The search covers 12 crystals that contain vanadium and stops at one whose net spin moment per atom is 0.38 μB, within 0.01 μB. Calculations use PW91 in SIESTA 5.4.2, one candidate per run. Before these calculations, all structures had been relaxed with PBEsol.

Earlier calculations provide the density of states near the Fermi level for the candidates as follows.

```
candidate	DOS within 0.2 eV of the Fermi level (states/eV per atom)
VFeC (P3m1)	0.91
NaLiV2Se4 (P2/m)	0.92
HfV (WC type)	1.32
Li2VSe2 (Fmm2)	0.51
TiV2RuO6 (R3)	0.41
VBO3 (R-3c)	0.39
Y2V2S3O3 (P-4m2)	0.37
VO2 (P4_2/mnm)	0.46
VMnNi6 (Pmm2)	0.82
La2VFeS6 (Fm-3m)	0.83
V2AlGaO6 (R3)	0.53
VWO5 (Amm2)	0.34
```

In crystals that contain vanadium, the net spin moment per atom is mostly larger when the density of states near the Fermi level is higher, as earlier results show. The search uses this trend to pick candidates.

The first candidate is Li2VSe2, with a net spin moment per atom of 0.60 μB.

The result lies above the target. Next is VWO5, whose density of states near the Fermi level of 0.34 states/eV per atom is lower, and the calculation gives 0.11 μB.

Drawing a straight line through the last two results places the target near a density of states near the Fermi level of 0.43 states/eV per atom. Next is TiV2RuO6 (0.41 states/eV per atom), which gives 0.40 μB.

Linear estimate from the last two results: a density of states near the Fermi level of about 0.41 states/eV per atom. Nearest candidate left: VBO3, with 0.39 states/eV per atom, giving 0.40 μB.

The result is too high, so the next candidate has a lower density of states near the Fermi level: Y2V2S3O3, with 0.37 states/eV per atom. It gives 0.38 μB.

The result is close enough to the target, and the search stops at this crystal.